This search covers 8 crystals that contain antimony. We seek a bulk modulus of 170.80 GPa within 3.00 GPa. Each candidate is calculated in turn with PET-OMAD-S in UPET 0.3.1.

Earlier calculations provide the following values of volume per atom.

```
candidate	volume per atom (Å³)
Ga2InSb3 (I-4m2)	30.5
Cu3Ag3SnSb (Pmm2)	16.4
Ga3In4Sb7 (R3m)	32.0
Al2In2SbAs3 (Amm2)	26.9
Cu4BiSb3S8 (Pm)	20.3
B2SbP (P-4m2)	14.4
Nb2Fe2SbAs (P-4m2)	16.1
AlInSbAs (Pmm2)	28.4
```

The choice follows a trend from earlier results for crystals that contain antimony: where the volume per atom is larger, the bulk modulus is mostly lower.

1. The first candidate is AlInSbAs. Its bulk modulus comes out at 51.92 GPa.
2. Since the value is too low, we try Nb2Fe2SbAs. Its volume per atom of 16.1 Å³ is smaller. The result is 170.59 GPa.

This crystal matches the target of 170.80 GPa. No further candidates are needed.